Picking a crystal from crystals of space group R3m by its maximum zone-centre phonon frequency without LO shift

I looked for a crystal among 12 crystals of space group R3m with a maximum zone-centre phonon frequency without LO shift of 489.6 cm⁻¹, give or take 20.0 cm⁻¹. Each candidate was calculated in turn with r2SCAN in the unnamed plane-wave code.

I collected the bulk modulus of the candidates from earlier calculations in this table:

```
candidate  bulk modulus (GPa)
InBSbP                     77
TaSiC2                    211
HfVWC2                    251
ZnS                        78
Si3Ge                      91
GaIn3SbP3                  64
HfVMoC2                   236
Zn2TeSe                    56
TaVWC2                    298
GeTe                       31
ScZnAlO4                  192
V2MnCoBi2                 146
```

Among crystals of space group R3m, a higher bulk modulus has mostly gone with a higher maximum zone-centre phonon frequency without LO shift in earlier results, so I let that guide which candidate to try. First candidate: ScZnAlO4, with 711.0 cm⁻¹. That is too high, so next is a crystal with a lower bulk modulus: Si3Ge, with 91 GPa. It gives 499.9 cm⁻¹. This is the crystal I was looking for, so the search ends here.